## Search among crystals that contain nitrogen for a target minimum direct gap

Among 12 crystals that contain nitrogen, one with a minimum direct gap of 2.83 eV (tolerance 0.10 eV) is sought. Candidates are calculated one by one using LDA in CP2K 2026.2. The geometries were taken from a previous relaxation with PBE.

The table below gives the mean atomic mass of every candidate, known in advance.

| candidate | structure | mean atomic mass (u) |
|---|---|---|
| YAlN2 | P3m1 | 36 |
| YSc2N3 | Cmcm | 37 |
| GaAlN2 | P4/mmm | 31 |
| La2ZrS2N2 | P-6m2 | 66 |
| Sc2AlGaIn2N6 | Pm | 42 |
| InAlN2 | P3m1 | 42 |
| ScGaIn2N4 | Cmmm | 50 |
| ScAl5N6 | R32 | 22 |
| Sn3N4 | Fd-3m | 59 |
| ScInN2 | C2/m | 47 |
| Al2GaN3 | P3m1 | 28 |
| YAl4BN6 | P3m1 | 24 |

Earlier results for crystals that contain nitrogen show that those with a higher mean atomic mass mostly have a smaller minimum direct gap. This guides the choice of candidates.

Sn3N4 is calculated first and gives 0.30 eV. Since the result is below target, Al2GaN3 is chosen for its lower mean atomic mass of 28 u. It gives 2.78 eV. This is the crystal that was looked for, and the search ends.